The question addressed here is which thickness of a film with (110) faces gives TiCo (CsCl type) a net spin moment per atom of 0.04 μB, to within 0.01 μB. Runs are carried out with PBE in GPAW. It should be borne in mind that the workflow permits runs at 4.2, 6.3, 8.4 and 10.5 Å alone.

The search begins at 4.2 Å, where the value is 0.00 μB. The first run was made at one end of the range of settings, and its value came out too low. Only settings on one side of it therefore remain, so 8.4 Å was run next, giving 0.12 μB. With the results at 4.2 Å and 8.4 Å on either side of the target, 6.3 Å is chosen as a point in between, giving 0.04 μB. The target is reached to within tolerance, and the search ends.